We want to find the thickness of a film with (110) faces at which ThSiO4 (I4_1/amd) has an ionisation energy of 6.87 eV, within 0.01 eV. The runs are done with PBEsol in the unnamed code. Keep in mind that calculations are available only at 5, 7.6, 10.1 and 12.6 Å, so the answer has to be one of these settings.

Starting at 10.1 Å, we find 7.06 eV. Too high. To learn which direction helps, we make a second run at 7.6 Å and obtain 7.01 eV.

Continuing in the same direction to 5 Å, we find 6.87 eV. That is within the tolerance, which ends the search after three runs.